# Control of the minimum direct gap of AlBiO3 (R3c) by way of the biaxial strain in the (0001) plane

At which biaxial strain in the (0001) plane does the minimum direct gap of AlBiO3 (R3c) reach 3.00 eV, within 0.01 eV? Calculations with PBE in GPAW 26.7.0 are used to find out. Prior to the calculations, each structure was relaxed using PBEsol. Only the settings -2, -1, 0, +1 and +2 % can be computed.

Run one is made at +1 % and gives 2.98 eV. The result lies below the target. To learn which way to move, a second run is made at 0 %. It gives 2.95 eV. A straight line through the last two runs reaches the target at about +1.7 %. The nearest available setting is +2 %, which gives 3.00 eV. This meets the tolerance. The search is complete.